**Locating a wanted mean nearest-neighbour distance among crystals that contain palladium**

The question addressed here is which of 9 crystals that contain palladium has a mean nearest-neighbour distance of 2.819 Å, within 0.020 Å. The mean nearest-neighbour distance is calculated with PBE+rVV10L in VASP for one candidate at a time. The mean atomic mass of each candidate is already known and is listed in the table below.

```
candidate     structure  mean atomic mass (u)
Ni3PdSi2Ge2          Pm                    60
NbPd3            I4/mmm                   103
MnPd             P4/mmm                    81
Cs2PdC2           P-3m1                    79
PdSb          NiAs type                   114
LiPd2Ge         Heusler                    73
Pd4SiGe3           I4mm                    84
LiPd2As         Heusler                    74
AuPd3        Cu3Au type                   129
```

For crystals that contain palladium, earlier results indicate that a higher mean atomic mass mostly comes with a larger mean nearest-neighbour distance. This relation is used to direct the search.

The first candidate is Cs2PdC2, and its mean nearest-neighbour distance is calculated to be 2.235 Å.

The result lies below the target, so the next candidate should have a higher mean atomic mass. This is PdSb, whose mean atomic mass is 114 u, and it yields 2.768 Å.

Because the value is below the target, AuPd3 is tried next, since its mean atomic mass of 129 u is higher. It returns 2.809 Å.

The search therefore ends with this crystal, which matches the target of 2.819 Å after three runs.